Picking out one of the crystals that contain indium by its band gap

Using FLEUR MaX-R8.1 with LDA, I went through 13 crystals that contain indium one at a time to find one with a band gap of 0.75 eV, within 0.04 eV. The crystal structures were relaxed with PBEsol beforehand.

For reference, the mean atomic mass of each candidate, known beforehand:

```
candidate           mean atomic mass (u)
InTlSe2 (I4/mcm)                     119
AlIn2P3 (P3m1)                        58
InCl (Cmcm)                           75
InAgAuSb (P3m1)                      135
Sc2InN3 (I4/mmm)                      41
Sc2AlInN4 (Pmmm)                      36
ScInO3 (P3m1)                         42
SrIn2 (P6/mmm)                       106
PrIn5Rh (P4/mmm)                     117
In2CS (R3m)                           68
AlIn2Sb2As (I-4m2)                    96
GaInCu2O4 (C2/m)                      47
In2Cd3Pt3 (Pmm2)                     144
```

The choice leans on earlier results for crystals that contain indium, where a higher mean atomic mass has mostly meant a smaller band gap. Candidate 1 is In2CS, with a band gap of 0.00 eV. The result is below the target, so the next candidate should have a lower mean atomic mass. Sc2InN3 has 41 u and comes out at 0.44 eV. That's too low, so next is a crystal with a lower mean atomic mass: Sc2AlInN4, at 36 u. It gives 0.75 eV. That is the one. Finished after three runs.